## Finding the biaxial strain in the (111) plane at which CdTe (zinc blende) reaches a set volume per atom

For CdTe (zinc blende) I look for the biaxial strain in the (111) plane that brings the volume per atom to 36.5 Å³, give or take 0.1 Å³, using r2SCAN in VASP. The settings available to me are 0, +1, +2 and +3 %, and no others.

First run at 0 %: 35.3 Å³. The value so far is too low. Since stretching a crystal usually gives it more volume, I moved to +1 %, which gives 35.7 Å³. From a straight line through the last two runs the target should lie at about +3.0 %. At +3 %, the closest I can use, I get 36.5 Å³. This is close enough to 36.5 Å³, and the search ends.